## Finding the strain along [0001] under uniaxial stress that gives InNi (P6/mmm) the mean nearest-neighbour distance we want

For InNi (P6/mmm), we look for the strain along [0001] under uniaxial stress that brings the mean nearest-neighbour distance to 2.637 Å, within 0.001 Å. Each run uses rev-vdW-DF2 in VASP. Here the calculations cover -1.2, 0, +1.2 and +2.4 % and no other settings.

We begin with 0 %, which gives 2.632 Å. Right now we are too low. Here the physics helps: stretching a crystal usually moves its atoms apart. That points us to +1.2 %, which gives 2.634 Å. A straight line through the last two runs hits the target at about +3.0 %. The nearest setting we can use is +2.4 %, and it gives 2.637 Å. That falls inside the tolerance around the target, and we are done after three runs.